Screening crystals of space group Imma by formation energy

Which of the 12 crystals of space group Imma has a formation energy of -3.10 eV/atom, within 0.10 eV/atom, is found by calculating candidates in turn with r2SCAN in VASP.

From earlier calculations, the mean nearest-neighbour distance of every candidate is known. The values are:

```
candidate  mean nearest-neighbour distance (Å)
LaGa2                                   2.8151
AgBiI4                                  3.0580
KHg2                                    3.2362
PbTiO3                                  2.1114
WMoS3O                                  2.2003
NbBiTe4                                 2.8619
TiNbC2                                  2.1976
ScZnAlO4                                1.9568
LaFeCo                                  2.7231
LaZrNO2                                 2.1674
VRu                                     2.5411
Nb2CN                                   2.1868
```

Earlier results for crystals of space group Imma show that those with a larger mean nearest-neighbour distance mostly have a higher formation energy. This guides the choice of the next candidate.

We start with AgBiI4. The result is -0.59 eV/atom. To lower the result, PbTiO3 is taken next, with a smaller mean nearest-neighbour distance of 2.1114 Å. It gives -2.56 eV/atom. Since the value exceeds the target, we move to a smaller mean nearest-neighbour distance and take ScZnAlO4, whose mean nearest-neighbour distance is 1.9568 Å. The result is -3.03 eV/atom. The result is within the tolerance, so this is the crystal that was looked for.